Finding the pressure that gives BaSrZrHfO6 (P2/m) a target lattice parameter b

We search for the pressure that sets the lattice parameter b of BaSrZrHfO6 (P2/m) to 4.210 Å within 0.003 Å. Each run uses RPBE in SIESTA 5.4.2. Calculations are available only at 0, 2, 4, 6 and 8 GPa.

Our first run uses 0 GPa and returns 4.229 Å.

The result to date is too high. The next step follows from the fact that pressure usually shortens the lattice parameters. Setting 2 GPa gives 4.211 Å. It matches 4.210 Å within the tolerance. The search ends after two runs.